The electron affinity of films with (11-20) faces and the search for a set value

Which of 11 films with (11-20) faces has an electron affinity of 2.09 eV, within 0.10 eV? We calculate the electron affinity with HSE06 in VASP, one candidate at a time. These calculations start from structures relaxed with r2SCAN. Here is the band gap for each candidate, taken from earlier calculations.

```
candidate,crystal structure,film,band gap (eV)
Al4GaAsP4(11-20),R3m,5.8 Å,1.10
Al2In2P3N(11-20),P3m1,5.8 Å,1.90
ScAlN2(11-20),R3m,9.8 Å,2.96
AlGa2SbAs2(11-20),P3m1,4.1 Å,2.21
ZnHg4Te5(11-20),R3m,6.8 Å,1.52
CdHgSeS(11-20),P3m1,4.2 Å,2.72
ZnGeN2(11-20),R3m,9.6 Å,1.36
ScGaN2(11-20),P3m1,8.4 Å,2.84
Mg2Cd3Te5(11-20),R3m,6.9 Å,2.58
ZnHgTeSe(11-20),R3m,6.4 Å,1.94
Al3Ga2Sb5(11-20),R3m,4.3 Å,1.93
```

Among films with (11-20) faces, earlier results link band gap and electron affinity: those with a larger band gap mostly have a smaller electron affinity. This helps us pick.

First candidate: Al2In2P3N(11-20). Result: 4.00 eV.

The result is above the target. Next: a crystal with a larger band gap, namely ScAlN2(11-20) (2.96 eV). Result: 1.88 eV.

A straight line through the last two results puts the target at a band gap of about 2.85 eV. Of the remaining candidates, ScGaN2(11-20) comes nearest (2.84 eV). It gives 2.11 eV.

That matches the target. The search stops here.